Among 14 crystals with the zinc-blende structure, I search for a band gap of 0.42 eV within 0.10 eV, using WC in GPAW for one candidate after another.

Below, the candidates are listed with their known mean atomic mass.

\begin{tabular}{lr}
\hline
candidate & mean atomic mass (u) \\
\hline
InSb & 118.3 \\
BN & 12.4 \\
SiGe & 50.4 \\
CuI & 95.2 \\
InAs & 94.9 \\
ZnS & 48.7 \\
HgTe & 164.1 \\
NbS & 62.5 \\
ScN & 29.5 \\
GaSb & 95.7 \\
GaN & 41.9 \\
InBi & 161.9 \\
CdSe & 95.7 \\
MgS & 28.2 \\
\hline
\end{tabular}

Earlier results for crystals with the zinc-blende structure show that those with a higher mean atomic mass mostly have a smaller band gap. I used this to choose among the candidates.

For BN, the first candidate, I get 4.35 eV. To bring the value down, I pick InBi, with a higher mean atomic mass (161.9 u), and get 0.00 eV. The last result falls short, so I turn to InSb, whose mean atomic mass of 118.3 u is lower. This gives 0.00 eV. That is too low, so I take a crystal with a lower mean atomic mass next: GaSb, with 95.7 u. It gives 0.00 eV. The result is too low. I move to a lower mean atomic mass and try InAs (94.9 u), which gives 0.00 eV. Too low, so next comes SiGe with a lower mean atomic mass of 50.4 u, giving 0.47 eV. It matches the target of 0.42 eV, so the search ends with this crystal.